Goal: a minimum direct gap of 5.78 eV (within 0.01 eV) for NaLiTaNbO6 (R3), to be reached by adjusting the biaxial strain in the (0001) plane. All runs used GLLB-SC in GPAW 26.7.0. The crystal structures had been relaxed with PBE before these calculations. We could run the calculations at -2.4, -1.6, -0.8 and 0 %, and at no other settings.

The series began at 0 %, with a result of 5.64 eV. The result of the first run, made at an end of the range of settings, was too low. That left only the settings on one side. −1.6 % was tried next and gave 5.74 eV. The last two results, joined by a straight line, put the target near −2.24 %. The next run was at −2.4 %, the closest available, and gave 5.78 eV. The search ended here, since the result was inside the tolerance. Total: three runs.